At which pressure does the lattice parameter c of WTeS (R3m) reach 18.951 Å, within 0.030 Å? Calculations with PBE+D3(BJ) in VASP are used to answer this question. Within this study, a crystal can be computed at 0, 1, 2 and 4 GPa only.

At 0 GPa, the starting point, the calculation returns 19.312 Å.

It is well established that pressure usually shortens the lattice parameters. As the current result was too high, the setting 1 GPa was the sensible next choice, and it returned 19.100 Å.

On a linear estimate from the last two runs, the target lies near 1.7 GPa. The nearest setting on offer is 2 GPa, with a result of 18.932 Å.

This meets the target within the tolerance, and three runs were needed in all.